The task is to find which of 8 crystals that contain tantalum has a formation energy of -3.36 eV/atom, within 0.09 eV/atom. We shall calculate the formation energy with MACE-MPA-0 in MACE, taking one candidate after another.

From earlier calculations we already know the mean nearest-neighbour distance of each candidate:

```
candidate	structure	mean nearest-neighbour distance (Å)
TaCu2	P6/mmm	2.5248
Ba2TaPbO6	P4/mmm	2.2580
TiTaN2	Imm2	2.1702
Na2ScTa2O8	P4/mmm	2.1959
ScTaO4	Cmmm	2.0135
Ta3VN5	Cm	2.0730
Ta3AsP2	Cm	2.5246
Ta2NbSi3Ge3	C2	2.6416
```

In earlier results for crystals that contain tantalum, the mean nearest-neighbour distance and the formation energy mostly rise together, with a larger mean nearest-neighbour distance going with a higher formation energy. This tells us which candidate to pick.

Our first calculation is for TaCu2, and it gives 0.04 eV/atom. The result is above the target, so the next candidate should have a smaller mean nearest-neighbour distance. We choose ScTaO4, with 2.0135 Å, and get -3.33 eV/atom. That is close enough to the target of -3.36 eV/atom, so the search ends with this crystal.